Pressure and the band gap of GaInO3 (C2/m): locating a target value

Find the pressure for which the band gap of GaInO3 (C2/m) equals 3.26 eV, within 0.01 eV. The calculations use HSE06@PBE and run in GPAW. All structures were first relaxed. This was done with PBEsol. A calculation is possible at 0, 2, 4, 6 and 8 GPa, but at no other setting.

The first run is at 0 GPa. It gives 3.03 eV. The first run used a setting at one end of the range, and its value is too low. Only settings on one side remain. The next run uses 4 GPa. It gives 3.17 eV. A linear estimate from the last two runs gives about 6.6 GPa. The nearest available setting is 6 GPa. There we get 3.22 eV. Draw a straight line through the last two results. It meets the target near 7.6 GPa. We run at 8 GPa, the closest setting. The result is 3.28 eV. The settings 6 GPa and 8 GPa are neighbours. The target 3.26 eV lies between their results, but neither result is within the tolerance. The closest is 8 GPa, with 3.28 eV. A straight line between the two results reaches the target at about 7.3 GPa.